## KAgMo2C2 (P-6m2): finding the strain along [0001] under uniaxial stress that gives a chosen volume per atom

We seek the strain along [0001] under uniaxial stress at which the volume per atom of KAgMo2C2 (P-6m2) comes to 16.27 Å³, within 0.02 Å³. Each run is a calculation with SevenNet-l3i5 in SevenNet. Calculations can be run only at the settings -1.5, -0.75, 0, +0.75 and +1.5 %.

Starting at 0 %, we obtain 16.20 Å³. The value so far is too low. It is known that stretching a crystal usually gives it more volume. The next setting is therefore +0.75 %, on the side this points to. It gives 16.28 Å³. This lies within the tolerance. The search ends here.